Goal: find the biaxial strain in the (001) plane at which the density of TaMo (Cmmm) reaches 13.460 g/cm³, within 0.020 g/cm³. Calculated with MACE-MPA-0 in MACE 0.3.16. The available settings are -0.8, 0, +0.8 and +1.6 %. Nothing in between can be run.

Initial setting 0 %. Got 13.677 g/cm³.

The result is too high. From physics, stretching a crystal usually lowers its density. So the search goes to +0.8 %. It gives 13.571 g/cm³.

A line through the last two points hits the target near +1.64 %. Closest option is +1.6 %. Got 13.463 g/cm³.

This meets the target of 13.460 g/cm³. Done after three runs.